Matching a target effective hole mass within a set of crystals that contain lead

12 crystals that contain lead are candidates. Goal: effective hole mass 0.61 mₑ within 0.04 mₑ. The effective hole mass of each is computed in turn with PBE in GPAW 26.7.0.

The table below lists the band gap of every candidate, taken from earlier calculations.

| candidate | structure | band gap (eV) |
|---|---|---|
| Si2PbC3 | Imm2 | 0.803 |
| SiGePb2C4 | P3m1 | 0.349 |
| CsTlPb2F6 | R3 | 3.419 |
| SrAl4PbTe8 | P422 | 1.468 |
| CsPbBr2Cl | P4/mmm | 1.760 |
| SrTi2PbO6 | I4mm | 2.023 |
| CdPbTe2 | R3m | 0.979 |
| Pb2SeS | Cm | 0.402 |
| SnPb2Se4 | Ama2 | 1.269 |
| SrPbF4 | R-3m | 4.580 |
| ZrTi2Pb3O9 | P4mm | 1.839 |
| Zn5PbSe3S3 | P3m1 | 0.758 |

Earlier results for crystals that contain lead show that those with a larger band gap mostly have a larger effective hole mass. This guides the choice of candidates.

CsTlPb2F6 is calculated first: 0.68 mₑ. Too high. Next is SrTi2PbO6, with the smaller band gap of 2.023 eV, giving 0.91 mₑ. Against the rule of thumb, SrTi2PbO6 lies further from the target. So band gap does not decide alone. The search goes on. A candidate with a smaller band gap should bring the value down. The next one is CsPbBr2Cl, whose band gap is 1.760 eV, and it gives 0.19 mₑ. The last two results, joined by a straight line, place the target near a band gap of 1.913 eV. ZrTi2Pb3O9, with 1.839 eV, is closest of those left. Result: 0.60 mₑ. This meets the target. Result: ZrTi2Pb3O9, 0.60 mₑ, after four runs.